# Setting the density of AlN (rock salt) by adjusting the biaxial strain in the (110) plane

I want the biaxial strain in the (110) plane at which AlN (rock salt) has a density of 4.29 g/cm³, to within 0.02 g/cm³. To find it, I run MEAM calculations in LAMMPS. Only the following settings can be computed: -4.5, -3, -1.5 and 0 %.

A first run at 0 % yields 3.98 g/cm³. The result is too low. I know that stretching a crystal usually lowers its density, so the next setting is -3 %. It gives 4.18 g/cm³.

I draw a straight line through the last two results. It meets the target near -4.7 %, so I run at -4.5 %, the closest setting, and get 4.29 g/cm³. The result lies within the tolerance, and I end the search.

Here is the full list of runs, kept in the order I ran them.

```
strain (%)  density (g/cm³)
0                      3.98
-3                     4.18
-4.5                   4.29
```